## Finding a target density within crystals of space group P4/mmm that contain iodine

Which of 15 crystals of space group P4/mmm that contain iodine has a density of 4.67 g/cm³, within 0.10 g/cm³? I calculate the density with PBEsol in VASP, one candidate at a time. The mean atomic mass of each candidate is already known and is listed below.

```
candidate    mean atomic mass (u)
Li2ICl                       44.1
RbAu3IBrCl2                 119.3
RbKPb2I6                    130.0
Rb2IF                        79.2
K2IF                         56.0
Na2IF                        48.0
CsRbSn2I6                   121.7
KSnI2Br                      98.3
CaLi4Se2I2                   53.3
Rb2AgSbI6                   116.2
LaSc2S4I                     60.5
K2IBr                        71.2
Tl2IBr                      153.9
Rb2GeSnI6                   112.4
K3I2Br                       75.2
```

Among crystals of space group P4/mmm that contain iodine, those with a higher mean atomic mass have mostly shown a higher density in earlier results. I relied on this when selecting candidates.

The first candidate is K3I2Br, with a density of 3.52 g/cm³. The result is too low. I move to a higher mean atomic mass and try KSnI2Br (98.3 u), which gives 3.82 g/cm³. Too low, so next comes RbAu3IBrCl2 with a higher mean atomic mass of 119.3 u, giving 7.37 g/cm³. From a straight line through the last two points, the target should lie at a mean atomic mass of about 103.3 u. Among the remaining crystals, Rb2GeSnI6 at 112.4 u is closest. It gives 4.33 g/cm³. Drawing a straight line through the last two results, I expect the target at a mean atomic mass of about 113.2 u. Rb2AgSbI6, with 116.2 u, is nearest and gives 4.64 g/cm³. So this crystal is the one I was looking for, found after five runs.